Among 14 crystals that contain boron, one with a formation energy of 0.207 eV/atom, within 0.040 eV/atom, is sought. Each candidate gets a separate PBE calculation in SIESTA.

The mean nearest-neighbour distance of every candidate is known from earlier calculations:

```
candidate  structure  mean nearest-neighbour distance (Å)
LiAuSi2B2      P-3m1                                2.252
InB3P4           R3m                                2.056
In5BAs4P2         P1                                2.400
InBSb2           R3m                                2.471
CoAgB2          Amm2                                1.936
W3Mo3B2P2       Amm2                                2.273
TaB2          P6/mmm                                2.010
GaB3As4        P-43m                                2.189
AlB3P2N2        P3m1                                1.747
BP2N            Pmm2                                1.851
TaNbB2O8       I-4m2                                1.579
ScGa2B3N6       P3m1                                1.713
Ga2B3SbN6       P3m1                                1.728
YGa2B3N6        P3m1                                1.726
```

For crystals that contain boron, earlier results show mean nearest-neighbour distance and formation energy mostly rising together. A larger mean nearest-neighbour distance therefore points to a higher formation energy.

First calculated is GaB3As4: 0.067 eV/atom. Too low, so the search moves to a larger mean nearest-neighbour distance and takes LiAuSi2B2 (2.252 Å), which yields 0.190 eV/atom. This is the crystal the search was looking for.